Selecting among crystals that contain aluminium by their band gaps

I ask which of 12 crystals that contain aluminium has a band gap of 4.4 eV, within 0.2 eV, and calculate the band gap one candidate at a time with WC in FLEUR. All structures were relaxed with PBE prior to the calculations reported here. The following table lists the mean atomic mass of all candidates, which is known beforehand.

| candidate | structure | mean atomic mass (u) |
|---|---|---|
| LuAlO3 | R32 | 49.99 |
| Al3RhRu2 | P-3m1 | 64.33 |
| TaAlRu2 | Heusler | 102.52 |
| GaAlP2 | P-4m2 | 39.66 |
| ScAl2InN4 | P3m1 | 33.72 |
| NbAl2 | fluorite | 48.96 |
| AlInCu2O4 | P-3m1 | 41.61 |
| NaAlH4 | I4_1/a | 9.00 |
| Al2AsP | R3m | 39.96 |
| TiTaAlC | P-3m1 | 66.95 |
| LaAlO3 | R-3c | 42.78 |
| La2ScAlO6 | R-3 | 44.58 |

Among crystals that contain aluminium, a higher mean atomic mass has mostly gone with a smaller band gap in earlier results, and I rely on this to choose among the candidates.

1. For the first candidate, ScAl2InN4, the calculation gives 1.6 eV.
2. Since the value is too low, the next candidate should have a lower mean atomic mass. I take NaAlH4 (9.00 u), which yields 4.5 eV.

I therefore take this crystal as the one I was looking for, since its result meets the target within the tolerance. In total I made two runs.